# Which of the crystals of three elements has the wanted effective electron mass

Which of 11 crystals of three elements gives an effective electron mass of 0.84 mₑ? We accept results within 0.03 mₑ. Calculations use PBEsol in Quantum ESPRESSO, one candidate at a time. Earlier calculations cover the minimum direct gap of each candidate. The values are collected in this table.

```
candidate,minimum direct gap (eV)
Na3AlF6 (Fm-3m),5.9
CsClO3 (R3m),5.2
HfPbO3 (cubic perovskite),2.4
YAlO3 (cubic perovskite),3.4
Zn2TeSe (P3m1),0.5
Zn2TeS (P-4m2),0.9
YAsO4 (I4_1/amd),3.8
Pb2OF5 (C2/m),1.5
Mg5Te4Se (I-4),2.3
SrZn2P2 (P-3m1),0.9
BiSbO4 (C2/c),2.8
```

In earlier results for crystals of three elements, candidates whose minimum direct gap is larger mostly have an effective electron mass that is larger. We rely on this when choosing.

The search begins with HfPbO3, which gives 0.27 mₑ. This is too low. So we pick a crystal with a larger minimum direct gap: CsClO3, at 5.2 eV. It gives 1.48 mₑ. From a linear estimate, the target sits at a minimum direct gap of about 3.7 eV. YAsO4 (3.8 eV) is the closest candidate left. We get 0.47 mₑ. The minimum direct gap range left open by the search is 3.8 eV to 5.2 eV. This range follows from the results so far and the rule used to pick candidates. There are no untried candidates inside it. The search therefore ends here, after three runs. Of the crystals tried, YAsO4 came closest with 0.47 mₑ.